Which of 9 crystals of space group P4/mmm has a Young's modulus of 247.25 GPa, within 7.00 GPa? The Young's modulus is calculated for one candidate at a time with SevenNet-l3i5 in SevenNet 0.13.0.

Earlier calculations give the mean nearest-neighbour distance of every candidate, as set out in the following table.

| candidate | mean nearest-neighbour distance (Å) |
|---|---|
| Cs2HgPBr6 | 2.93 |
| KLaZr2O6 | 2.25 |
| Mg2SnPBr3 | 2.80 |
| TiSiPb2O6 | 2.04 |
| BaMg4Si3 | 2.78 |
| Ba2HfNbO6 | 2.26 |
| LaYAl2O6 | 2.04 |
| Ba2SrZr3O9 | 2.29 |
| Ca2ZnCdSe4 | 2.90 |

The choice is guided by earlier results for crystals of space group P4/mmm, in which a larger mean nearest-neighbour distance is mostly accompanied by a lower Young's modulus. Ba2HfNbO6 is taken first. Its Young's modulus is 208.62 GPa. With the result below the target, TiSiPb2O6 follows, having a mean nearest-neighbour distance of 2.04 Å, which is smaller. Its result is 244.34 GPa. The result falls within the tolerance of the target, so this is the crystal being sought.